**Tuning the uniaxial stress of HfGeSn2O8 (Cmm2) by varying the strain along [100] under uniaxial stress**

We look for the strain along [100] under uniaxial stress that brings the uniaxial stress of HfGeSn2O8 (Cmm2) to 8.106 GPa, with a tolerance of 1.000 GPa, using LDA calculations in VASP. Calculations can only be run at the following settings: -3, -1.5, +1.5 and +3 %.

Starting at -3 %, we obtain -11.057 GPa. The current value is too low, and more stretching needs more tensile stress. This points towards -1.5 %, where the result is -5.405 GPa. A straight line through the last two runs reaches the target at about +2.1 %. The nearest available setting is +1.5 %, which gives 5.110 GPa. A linear estimate from the last two runs puts the target at about +2.4 %. The nearest setting we can use is +3 %, giving 9.868 GPa. The search ends without a match. Settings +1.5 % and +3 % are neighbours and their results lie on either side of 8.106 GPa, but both miss the tolerance. Of the two, +3 % comes closest with 9.868 GPa. Joining the two results with a straight line gives an estimate of about +2.4 % for the target.

Below is a summary of all the runs, kept in the order in which they were made.

| strain (%) | uniaxial stress (GPa) |
|---|---|
| -3 | -11.057 |
| -1.5 | -5.405 |
| 1.5 | 5.110 |
| 3 | 9.868 |